**Setting share of W replaced by Fe so that TaW (Cmmm) has the wanted lattice parameter c**

Search over share of W replaced by Fe for TaW (Cmmm): the lattice parameter c should come to 4.473 Å within 0.004 Å. Calculations: PBEsol, VASP. The available settings are 0, 6.25, 12.5 and 25 %, and no runs can be made at other values.

At 6.25 % the calculation gives 4.489 Å. This is too high, but one point gives no direction. Trying 12.5 %, which gives 4.473 Å. That lies close enough to the target of 4.473 Å, and the search stops here after two runs.